**Matching a set maximum zone-centre phonon frequency without LO shift among crystals that contain bismuth**

This search goes through 13 crystals that contain bismuth, one at a time, until one shows a maximum zone-centre phonon frequency without LO shift of 552.27 cm⁻¹ within 20.00 cm⁻¹. Method: PET-OMat-S in UPET 0.3.1. Each candidate and its bulk modulus, computed earlier:

| candidate | bulk modulus (GPa) |
|---|---|
| K3Bi2SbO9 (P4/mmm) | 83.3 |
| CaScBiTe2Se2 (P2/m) | 35.3 |
| Bi3Sb (Pm) | 47.6 |
| LuFeBi2O6 (R3) | 96.3 |
| LiBeBi (P4/nmm) | 35.3 |
| Li2BiSbO6 (P4/m) | 116.8 |
| Ti2RuBiO6 (R3) | 160.9 |
| NbBiSe4 (Cm) | 14.3 |
| NbAlBi (Cc) | 85.8 |
| Cs4NbBiBr12 (R-3m) | 4.5 |
| LaFe2BiO6 (R-3) | 120.0 |
| Mn6SnBi (P-6m2) | 136.8 |
| Cu3BiP (Pmm2) | 64.8 |

For crystals that contain bismuth, earlier calculations found a higher maximum zone-centre phonon frequency without LO shift mostly where the bulk modulus is higher. The next candidate is picked on that basis.

1. The first candidate is NbAlBi. Its maximum zone-centre phonon frequency without LO shift comes out as 300.85 cm⁻¹.
2. To raise the result, the next crystal has a higher bulk modulus: Ti2RuBiO6, at 160.9 GPa. Its calculation gives 564.09 cm⁻¹.

The search ends here, with this crystal as the answer.